The band gap of Si (diamond) is to be brought to 1.431 eV, within 0.008 eV. The required pressure is found by runs with SCC-DFTB, done in DFTB+ 25.1. Runs are possible only at 0, 0.5, 1 and 1.5 GPa.

The first run is made at 0 GPa. It gives 1.267 eV. Too low a value was returned by the first run. That run had been made at an extreme setting. For this reason the remaining candidates all lie on one side, and 0.5 GPa is taken next. The result is 1.321 eV.

The target is placed at about 1.52 GPa by a straight line through the last two runs. The run at 1.5 GPa, the nearest setting, gives 1.428 eV. This lies within the tolerance of the target. The search is finished after three runs.